The aim is to find, among 10 crystals that contain aluminium, a crystal with a band gap of 1.174 eV, to within 0.050 eV. Each candidate is calculated in turn with PBEsol+D3(BJ) in GPAW 26.7.0. The geometries come from an earlier relaxation with r2SCAN. The mean atomic mass is already known for each candidate, as listed below.

| candidate | structure | mean atomic mass (u) |
|---|---|---|
| Al2GaBiAs2 | P3m1 | 80 |
| AlGa2As2P | Cm | 58 |
| CeAl3 | Cu3Au type | 55 |
| MgAlAu2 | P6_3/mmc | 111 |
| Al2Ga6AsP7 | P3m1 | 48 |
| Al3GaSb4 | Cc | 80 |
| Sr4Al3GaGe4 | P-6m2 | 66 |
| Al4Tl4SbAs3P4 | P3m1 | 87 |
| Al4SbAs2P | P-42m | 51 |
| Al2InSbP2 | Imm2 | 59 |

For crystals that contain aluminium, earlier results show mean atomic mass and band gap mostly moving in opposite directions: a higher mean atomic mass usually means a smaller band gap. I pick candidates accordingly.

The search begins with Al3GaSb4, with a band gap of 0.721 eV. Too low. I pick Sr4Al3GaGe4, with a lower mean atomic mass of 66 u, and get 0.000 eV. Against the rule of thumb, Sr4Al3GaGe4 moved the value away from the target. The mean atomic mass does not decide everything. Since the value falls short, I move to a lower mean atomic mass and choose Al4SbAs2P (51 u). The result is 0.535 eV. Below the target, so the next candidate should have a lower mean atomic mass. Al2Ga6AsP7, at 48 u, gives 1.208 eV. That puts it within the tolerance of the target, so this is the crystal sought, found after four runs.